**Which of the crystals of four elements has the wanted shear modulus**

Problem: which of the 10 crystals of four elements has a shear modulus of 61 GPa, to within 5 GPa? The shear modulus is calculated with PET-OMAD-S in UPET, one candidate at a time. The candidates and their volumes per atom, as found in earlier calculations, are given in the table.

```
candidate           volume per atom (Å³)
Ca2ZnWO6 (Fm-3m)                    12.0
BaZnGaPt (R3m)                      23.8
TaNb5C2N4 (C2/m)                    10.7
Al4Bi2SbAs (P-42m)                  28.8
Li4Ga2CdPd (R3m)                    14.8
Ti3VSi2Ge2 (Pm)                     14.6
Hf2TiC2N (P-3m1)                    11.2
Cd2HgSeS2 (P3m1)                    26.0
MgZrOs2C4 (P4mm)                    11.9
LiMgAgSn (F-43m)                    18.3
```

We are guided by earlier results for crystals of four elements: where the volume per atom is larger, the shear modulus is mostly lower. The first candidate is Ca2ZnWO6. Its shear modulus comes out at 51 GPa. Too low. We therefore take TaNb5C2N4, whose volume per atom is smaller (10.7 Å³), and obtain 140 GPa. Linearly, the target corresponds to a volume per atom of about 11.9 Å³. Among the remaining crystals, MgZrOs2C4, with 11.9 Å³, is nearest. It gives 58 GPa. That matches the target within the tolerance, and the search is complete after three runs.